Which of 8 crystals of four elements has an estimated Vickers hardness of 3.79 GPa, within 0.10 GPa? Candidates were calculated one after another with PBEsol in the unnamed plane-wave code.

The formation energy of each candidate, known from earlier calculations, is listed in the following table.

| candidate | formation energy (eV/atom) |
|---|---|
| GaIn3Sb2P2 (R3m) | −0.126 |
| In3AsPN (P3m1) | 0.045 |
| Al3Ga3As4P2 (P1) | −0.412 |
| Ga6AsPN4 (P3m1) | −0.251 |
| Al2GaB3Sb6 (P3m1) | 0.313 |
| AlGaInSb3 (Cm) | −0.099 |
| Al2InAsP2 (Cm) | −0.416 |
| Al2GaIn2Sb5 (R3m) | −0.081 |

Among crystals of four elements, a higher formation energy has mostly gone with a lower estimated Vickers hardness in earlier results. The search was guided by this relation. The first candidate, Al2InAsP2, gives an estimated Vickers hardness of 5.86 GPa. With the value above the target, we turned to GaIn3Sb2P2, whose formation energy is higher at −0.126 eV/atom, giving 4.06 GPa. Following the linear estimate of about −0.083 eV/atom for the formation energy, the next candidate was Al2GaIn2Sb5 (−0.081 eV/atom), which yields 3.72 GPa. With this result within the tolerance, the crystal meets the target of 3.79 GPa, and no further candidates were examined.